### A crystal with a chosen Young's modulus among crystals of space group Pm-3m that contain sulfur

Among 9 crystals of space group Pm-3m that contain sulfur, which one has a Young's modulus of 66.4 GPa to within 1.0 GPa? I find out by calculating candidates one by one with PET-OMAD-S, in UPET 0.3.1. Earlier calculations give the following values of volume per atom for the candidates.

| candidate | volume per atom (Å³) |
|---|---|
| Ca3SiS | 27.809 |
| Ca3SnS | 28.860 |
| Ba3MgS4 | 29.266 |
| Sr4Te3S | 33.845 |
| La3YS4 | 23.444 |
| Ca4Se3S | 24.516 |
| Ca4TeS3 | 24.750 |
| Mg4Se3S | 19.526 |
| Pb4Te3S | 31.757 |

For crystals of space group Pm-3m that contain sulfur, earlier results show that a lower Young's modulus mostly comes with a larger volume per atom. This guides my choice among the candidates. Ca4Se3S comes first and gives 84.5 GPa. To bring the value down I take Ba3MgS4, whose volume per atom of 29.266 Å³ is larger. It yields 68.0 GPa. The value exceeds the target. Next comes Pb4Te3S, with a larger volume per atom of 31.757 Å³, and it gives 55.3 GPa. After three runs, I have not found a suitable crystal. The results and the search rule place the volume per atom of the wanted crystal between 29.266 Å³ and 31.757 Å³, and no candidate left untried lies in that interval. The nearest value I obtained was 68.0 GPa, for Ba3MgS4.